The task is to find the pressure at which the volume per atom of WMoO6 (P4/mmm) reaches 13.050 Å³, within 0.030 Å³. This is determined by calculations with PET-OMAD-S in UPET 0.3.1. Runs are limited to 0, 3, 6 and 12 GPa.

Run 1 at 0 GPa gives 13.708 Å³. Given that the present value is too high and that pressure lowers the volume per atom, the appropriate next setting is 6 GPa. It gives 13.367 Å³.

A straight line through the last two runs reaches the target at about 11.6 GPa. The nearest available setting is 12 GPa, which gives 13.068 Å³. The deviation from the target is within the tolerance, which ends the search.

A complete list of the runs, in order of execution, follows.

```
pressure (GPa)  volume per atom (Å³)
0                             13.708
6                             13.367
12                            13.068
```